To settle which share of Ti replaced by Hf yields a lattice parameter c of 3.46 Å for TiB2 (P6/mmm), within 0.01 Å, a series of PBEsol calculations was run in Quantum ESPRESSO. Because runs can only be performed at 0, 33.3, 66.7 and 100 %, the question comes down to choosing among these settings.

To begin with, a run at 0 % gives 3.18 Å. The search began at the edge of the range, where the result turned out too low. That narrowed the options to settings on one side only, and the following run, with 66.7 %, gives 3.38 Å.

A straight line through the last two runs reaches the target at about 93 %. The nearest available setting is 100 %, which gives 3.45 Å. With that, the target of 3.46 Å is met within the tolerance, and three runs turned out to be enough.

Taken together, the calculations described so far appear in the following table in the order in which they were run.

```
share replaced (%)	c (Å)
0	3.18
66.7	3.38
100	3.45
```